### Search over biaxial strain in the (001) plane for a target maximum zone-centre phonon frequency without LO shift in Al5As4P (I-4)

Calculations with PBEsol in VASP determine at which biaxial strain in the (001) plane the maximum zone-centre phonon frequency without LO shift of Al5As4P (I-4) comes to 431.76 cm⁻¹ within 2.00 cm⁻¹. The available settings are limited to -4.5, -3, -1.5 and 0 %.

A first run at 0 % gives a value of 405.96 cm⁻¹. The result at the extreme setting lies below the target, which leaves settings on a single side. Of these, -1.5 % is the next to run, and it returns 416.14 cm⁻¹. From a straight line through the two most recent runs, the target lies at roughly -3.8 %. At -4.5 %, the closest available setting, we find 437.77 cm⁻¹. The last two runs define a straight line that meets the target at about -3.7 %. We therefore calculate at -3 %, the nearest option, which gives 427.01 cm⁻¹. The target of 431.76 cm⁻¹ falls between the results of the adjacent settings -4.5 % and -3 %. Both miss the tolerance, so the search finds no suitable setting. The best of the two is -3 %, which gives 427.01 cm⁻¹, and a straight line between the results meets the target at about -3.7 %.